# Setting the mean nearest-neighbour distance of Al5Co2PtRu2 (P4mm): a search over strain along [001] under uniaxial stress

Al5Co2PtRu2 (P4mm): the strain along [001] under uniaxial stress is sought at which the mean nearest-neighbour distance equals 2.5435 Å within 0.0007 Å. Runs use MACE-MPA-0 in MACE 0.3.16. The available settings are limited to -2.4, -1.2, 0, +1.2 and +2.4 %.

Run 1 at 0 % yields 2.5399 Å.

Current result: too low. Because stretching a crystal usually moves its atoms apart, the search moves to +1.2 %. Result: 2.5437 Å.

The target was 2.5435 Å. This result is within tolerance, and the search stops here.